**Determination of the strain along [001] under uniaxial stress that gives K2S (antifluorite) a specified mean nearest-neighbour distance**

This memo describes a search for the strain along [001] under uniaxial stress at which K2S (antifluorite) has a mean nearest-neighbour distance of 3.1815 Å, with a tolerance of 0.0008 Å. The calculations use PBEsol in VASP 6.6.1. Calculations are available only at the following settings: 0, +0.75, +1.5 and +2.25 %.

An initial run is made at +2.25 % and gives 3.1923 Å.
The value so far is too high. Since stretching a crystal usually moves its atoms apart, the next run uses +1.5 %, which gives 3.1880 Å.
The previous step moved toward the target without reaching it. A run further on, at 0 %, yields 3.1799 Å.
The target falls between the runs at 0 % and +1.5 %. The next run is therefore placed at +0.75 % and gives 3.1839 Å.
The search ends without a setting that satisfies the tolerance. Between the adjacent settings 0 % and +0.75 % the result crosses 3.1815 Å, but neither value is close enough. Of the two, 0 % comes closest with 3.1799 Å. Interpolating linearly, the target would be reached at about +0.30 %.

A summary of the runs, arranged in the order in which they were made, is given in the following table.

| strain (%) | mean nearest-neighbour distance (Å) |
|---|---|
| 2.25 | 3.1923 |
| 1.5 | 3.1880 |
| 0 | 3.1799 |
| 0.75 | 3.1839 |